Among 15 crystals that contain sulfur, the task is to find a crystal whose band gap is 1.93 eV to within 0.10 eV. The band gap is calculated with mBJ, in VASP, candidate by candidate. Before the calculations, the structures were relaxed using PBEsol. The mean atomic mass of each candidate is already known and is listed below.

| candidate | structure | mean atomic mass (u) |
|---|---|---|
| KYSO | P2/m | 44.0 |
| Zn3Cd3SeS5 | Cm | 64.4 |
| PbS2O5 | P2_1/c | 43.9 |
| ZnBe3Se2S2 | P3m1 | 39.3 |
| Cd4Te2SeS | I-42m | 102.0 |
| ZnCdSeS | P3m1 | 72.2 |
| Zn5CdSe3S3 | Cm | 64.4 |
| Sr3SO2 | P-3m1 | 54.5 |
| CsInP2S6 | Imm2 | 50.2 |
| AlGaCdS4 | I-4 | 48.2 |
| CdPbSeS | P3m1 | 107.7 |
| AlInS3 | R3c | 47.6 |
| CdPbSeS | R3m | 107.7 |
| Zn6SeS5 | P-4m2 | 52.6 |
| TiPbSO2 | P4/mmm | 63.8 |

For crystals that contain sulfur, earlier data link a higher mean atomic mass to a smaller band gap in most cases, and this steers the selection.

A first calculation, for KYSO, gives 3.52 eV.

That is too high. The next candidate has a higher mean atomic mass: ZnCdSeS (72.2 u), which gives 2.10 eV.

Above target. Next is CdPbSeS (P3m1), whose mean atomic mass is higher, at 107.7 u. It returns 1.93 eV.

This crystal is the one sought, and the search ends.